Finding the pressure that gives ZrCr3N4 (Cmmm) a chosen volume per atom

At which pressure does ZrCr3N4 (Cmmm) reach a volume per atom of 9.45 Å³, within 0.03 Å³? We answer this with CHGNet 0.3.0 calculations in the chgnet package. Runs can only be done at 0, 3, 6 and 9 GPa.

The first run, at 0 GPa, gives 9.68 Å³. The value so far is too high. Since pressure lowers the volume per atom, the next run uses 3 GPa, which gives 9.46 Å³. Since this falls within the tolerance, no further run is needed.